A crystal with a set interlayer binding energy among sheets that contain selenium

Target: an interlayer binding energy of 0.111 J/m², within 0.010 J/m². Candidates: 11 sheets that contain selenium. Method: LDA in VASP, one candidate per run. From earlier calculations, the candidates have the following layer spacings:

| candidate | form | layer spacing (Å) |
|---|---|---|
| NbSeS | turned 180°, Se over a hollow | 5.91 |
| MoSe2 | parallel, Se over Mo | 6.35 |
| Bi2Te2Se | turned 180°, Te over Te | 9.95 |
| WSe2 | parallel, Se over W | 6.42 |
| WSeS | parallel, S over W | 6.21 |
| Sb2TeSe2 | turned 180°, Se over Se | 10.58 |
| PbSe | turned 180°, Pb over Pb | 4.23 |
| PtSe2 | parallel, Se over Se | 6.20 |
| GaSe | turned 180°, Se over Se | 8.55 |
| ZrSeS | parallel, Se over Se | 5.82 |
| NbSe2 | turned 180°, Se over a hollow | 6.05 |

Within sheets that contain selenium, earlier results indicate that the interlayer binding energy is mostly lower where the layer spacing is larger. This guides which candidate comes next.

1. The first candidate is NbSe2, with an interlayer binding energy of 0.360 J/m².
2. Since the result lies above the target, Sb2TeSe2 comes next, with a larger layer spacing of 10.58 Å. Its value is 0.105 J/m².

With this result, the crystal sought is found after two runs.